The question is at which biaxial strain in the (001) plane the in-plane stress of PaIr3 (Cu3Au type) comes to 5.30 GPa, within 1.00 GPa. The runs use r2SCAN in VASP. The choice of setting is limited to -2.4, -1.2, +1.2 and +2.4 %.

The first run, at -2.4 %, gives -12.58 GPa.

The value is too low. We know that more stretching needs more tensile stress. So we move to +1.2 %. The result is 5.24 GPa. The target 5.30 GPa is met within the tolerance. The search ends here.